The question is which biaxial strain in the (0001) plane brings the Fermi velocity of TaSe2 (CdI2 type) to 5.7 ×10⁵ m/s, within 0.1 ×10⁵ m/s. Each run uses PBEsol in FLEUR MaX-R8.1. The geometries come from an earlier relaxation with rev-vdW-DF2. The search is limited to runs at -2, -1, 0, +1 and +2 %.

At 0 %, the result is 5.4 ×10⁵ m/s.

This is below the target. To find the direction, a second run follows at -1 %, giving 5.7 ×10⁵ m/s.

That is close enough to 5.7 ×10⁵ m/s, within tolerance, so no further run is made.